# Search among sheets that contain cadmium for a given ionisation energy

Task: among 9 sheets that contain cadmium, find one with an ionisation energy of 10.35 eV ± 0.09 eV. Candidates are calculated one by one with HSE06 in VASP. Prior to these calculations, all structures had been relaxed with PBE+D3(BJ).

The table below lists the band gap for each candidate, as obtained in earlier calculations.

| candidate | form | band gap (eV) |
|---|---|---|
| CdI2 | single layer | 3.4 |
| Cd2AsI | single layer | 1.1 |
| ZnCdP2S6 | 2 layers | 3.3 |
| CdF2 | parallel, F over F | 5.7 |
| CdCl2 | single layer | 5.4 |
| MgCdCl4 | 2 layers | 5.6 |
| CdBr2 | 2 layers | 4.3 |
| MgCdBr2Cl2 | single layer | 4.9 |
| CdPbI4 | 2 layers | 3.0 |

For sheets that contain cadmium, a larger band gap has mostly been found together with a higher ionisation energy in earlier results. The next candidate was selected on this basis.

First run, MgCdCl4: ionisation energy 8.85 eV.

The value falls short of the target. A larger band gap is chosen, that of CdF2 (5.7 eV), giving 10.37 eV.

This result meets the target of 10.35 eV, so the crystal sought has been found, after two runs.